The target is a minimum direct gap of 2.72 eV for Al2GaInO6 (Cm). A deviation of up to 0.02 eV is acceptable. We change the biaxial strain in the (100) plane and calculate with PBEsol in Quantum ESPRESSO 7.5. Keep in mind that only a few settings are available. They are 0, +1.5, +3 and +4.5 %.

At +4.5 %, the first calculation yields 2.57 eV.

A result that is too low at the outermost setting leaves only one direction open. The subsequent run therefore used +1.5 %, for which the value was 2.85 eV.

Let us use a straight line through the last two results. It suggests about +2.9 %. The closest setting we can run is +3 %. The result there is 2.72 eV.

That is what we wanted. The target of 2.72 eV is reached within the tolerance, and the search ends after three runs.